Calculations with LDA in VASP serve to determine the pressure at which Al3GaB2N6 (P3m1) reaches a minimum direct gap of 3.89 eV, within 0.01 eV. The accessible settings are limited to 0, 4, 8 and 12 GPa, and no intermediate values can be run.

The first run, at 0 GPa, gives 3.79 eV. Because the opening run used the extreme setting and fell short of the target, the remaining options all lie on one side of it. Next in line is 8 GPa, with a result of 3.99 eV.

Drawing a straight line through the last two results points to about 4.0 GPa. At 4 GPa, the nearest setting available, the result is 3.89 eV. The search is complete, since this value is within the tolerance.